The question addressed here is at which strain along [010] under uniaxial stress the density of Ge2N2O (Imm2) equals 4.460 g/cm³ to within 0.008 g/cm³. Calculations with PBE in VASP 6.6.1 are used to answer it. The available runs are restricted to the settings -3, -1.5, 0, +1.5 and +3 %.

Starting at 0 %, the calculation returns 4.414 g/cm³.
It is known that stretching a crystal usually lowers its density. With the present value too low, the appropriate next setting is -3 %, and it gives 4.503 g/cm³.
From the last two runs, a linear estimate puts the target at approximately -1.6 %. The next run is therefore at -1.5 %, the nearest setting available, and gives 4.456 g/cm³.
This meets the target within the tolerance, and the search is concluded.